Among 8 crystals of space group Cm, we looked for a crystal with a mean nearest-neighbour distance of 2.4121 Å, within 0.0100 Å. Each candidate was calculated separately with Stillinger-Weber in LAMMPS. For all candidates, the mean atomic mass was available in advance, as listed in the following table.

```
candidate	mean atomic mass (u)
Zn5Cd3Se3S5	66.3
ZnHg3Te4	147.2
ZnCd4SeS4	72.2
Zn5CdTe2S4	68.6
CdHg3Te4	153.1
ZnHg3Se4	122.9
ZnHg3S4	99.4
Zn4CdTe2Se2S	81.9
```

For crystals of space group Cm, earlier results had shown that the mean atomic mass and the mean nearest-neighbour distance mostly rose together, with a higher mean atomic mass giving a larger mean nearest-neighbour distance. We relied on this when choosing.

We started with CdHg3Te4, which gave 2.7979 Å. That was too high, so a crystal with a lower mean atomic mass came next: Zn5Cd3Se3S5, whose mean atomic mass was 66.3 u. It gave 2.4112 Å. This was the crystal we had been looking for, and the search ended there.